A band gap of 2.50 eV, within 0.10 eV, is sought among 8 crystals of space group Cmc2_1 that contain sulfur. The band gap of each candidate is obtained separately from a PBE calculation in VASP 6.6.1. The following table lists the candidates with the mean atomic mass of each, taken as known.

| candidate | mean atomic mass (u) |
|---|---|
| Mg2ZnS3 | 35.0 |
| MgCd2S3 | 57.6 |
| Cd3SeS2 | 80.1 |
| BeCd2S3 | 55.0 |
| Ge2Bi2S | 119.1 |
| Zr3S2 | 67.6 |
| ZnCd2SeS2 | 72.2 |
| Zn3Se2S | 64.4 |

Earlier results for crystals of space group Cmc2_1 that contain sulfur show that those with a higher mean atomic mass mostly have a smaller band gap, and this guides the choice of candidates.

1. The search opens with MgCd2S3, for which the result is 1.83 eV.
2. As the result is too low, the search moves to a lower mean atomic mass and takes Mg2ZnS3 (35.0 u), which comes out at 2.96 eV.
3. To bring the result down, a crystal with a higher mean atomic mass is needed, and BeCd2S3, with a mean atomic mass of 55.0 u, gives 1.97 eV.

After three runs, the closest result remains that of Mg2ZnS3, at 2.96 eV. The search rule and the values obtained so far indicate that the wanted crystal has a mean atomic mass between 35.0 u and 55.0 u, and as no untried candidate lies in that range, the search ends without a match.